The task: find, among 13 crystals of space group P-42m, a crystal whose band gap is 2.75 eV, within 0.20 eV. Each candidate gets its own r2SCAN calculation in GPAW.

We already know the formation energy of each candidate from previous calculations. The values are as follows.

| candidate | formation energy (eV/atom) |
|---|---|
| Al4Bi2SbAs | -0.20 |
| ZrTi3O8 | -3.32 |
| BaCa3Zr4O12 | -3.53 |
| NaCaYCu2S4 | -1.22 |
| Cu3AsSe2S2 | -0.23 |
| In2CdSe4 | -0.73 |
| YAl2GaN4 | -1.18 |
| ZrHf3O8 | -3.75 |
| ZnIn2S4 | -0.84 |
| ZnIn2Se4 | -0.76 |
| Na2CaYCuS4 | -1.41 |
| Al2GaInN4 | -0.91 |
| Mg3Sb2As2P2 | -0.19 |

Among crystals of space group P-42m, a higher formation energy mostly goes with a smaller band gap, according to earlier results. This guides our next pick.

1. We begin the search with YAl2GaN4 and obtain 2.30 eV.
2. We need a higher value, so we choose Na2CaYCuS4, with a lower formation energy of -1.41 eV/atom. Its result is 1.85 eV.
3. Against the rule of thumb, Na2CaYCuS4 leaves us further from the target, which shows the limits of the formation energy as a guide. We need a higher value, so we choose ZrTi3O8, with a lower formation energy of -3.32 eV/atom. Its result is 2.85 eV.

The result lies within the tolerance of the target, which makes this the crystal we seek.